### Screening crystals of three elements for a chosen volume per atom

This part of the report searches 11 crystals of three elements for one with a volume per atom of 10.22 Å³, within 0.70 Å³, and the volume per atom of each candidate is calculated in turn with PBEsol in VASP. For each candidate, the mean atomic mass is already known, as shown in the table below.

| candidate | structure | mean atomic mass (u) |
|---|---|---|
| Li2InNi | F-43m | 46.85 |
| CuSiO3 | R3c | 27.93 |
| LiPbF3 | cubic perovskite | 54.23 |
| YSc3B8 | P6/mmm | 25.85 |
| Cu4I3Br | P-43m | 89.35 |
| B4AsP3 | Amm2 | 26.39 |
| SiGeSn2 | C222 | 84.53 |
| RbTlO | P4/nmm | 101.95 |
| B3SbP2 | Cmc2_1 | 36.02 |
| GaIn3Se4 | I-42m | 91.26 |
| Cr3AlB4 | Pmmm | 28.28 |

For crystals of three elements, earlier results indicate that a higher mean atomic mass usually goes together with a larger volume per atom. This helped in deciding which candidate to try.

The first candidate is B4AsP3, whose volume per atom comes out as 12.05 Å³. As this is too high, a crystal with a lower mean atomic mass was needed, so YSc3B8 (mean atomic mass of 25.85 u) came next and gave 10.38 Å³. That is within the tolerance, which identifies this crystal as the one being searched for.